Calculations with PBEsol, done in GPAW 26.7.0, are used to find the biaxial strain in the (010) plane at which the minimum direct gap of NaAlAsI (Fmmm) comes to 1.244 eV, within a tolerance of 0.005 eV. The crystal structures had been relaxed with PBE before these calculations. For reference, the available settings are -1, -0.5, 0, +0.5 and +1 %, and no others.

A first run is made at 0 %. The result is 1.296 eV.
With the value too high and only one point so far, we add a run at −0.5 %, which gives 1.320 eV.
The last two points define a straight line that meets the target at about +1.08 %. At +1 %, the closest available setting, the value is 1.242 eV.
This lies within the tolerance, so the search ends after three runs.